## A search among crystals of two elements for a given Debye temperature

To find a crystal among 10 crystals of two elements whose Debye temperature equals 530 K within 9 K, we calculated the Debye temperature candidate by candidate using SevenNet-l3i5 in SevenNet.

The following table gives, for each candidate, the mean nearest-neighbour distance known from earlier calculations.

| candidate | mean nearest-neighbour distance (Å) |
|---|---|
| GaRu3 (P6_3/mmc) | 2.660 |
| CaSn3 (Cu3Au type) | 3.379 |
| RuSi (P2_13) | 2.389 |
| HfC (rock salt) | 2.325 |
| Fe3Pt2 (P4/mmm) | 2.607 |
| Al3Cu5 (P-6m2) | 2.411 |
| Ta3Si (Pm-3n) | 2.630 |
| Ni2Pd (CdI2 type) | 2.516 |
| Ru4W (I4/m) | 2.719 |
| NbMo (CsCl type) | 2.809 |

Since earlier results for crystals of two elements show that a lower Debye temperature is mostly found where the mean nearest-neighbour distance is larger, the search was directed accordingly.

1. We began with Ru4W, for which the calculation yields 346 K.
2. This is below the target, so we turned to a crystal with a smaller mean nearest-neighbour distance, namely HfC (2.325 Å), which gives 525 K.

With agreement within the tolerance, this crystal is the one sought, found after two runs.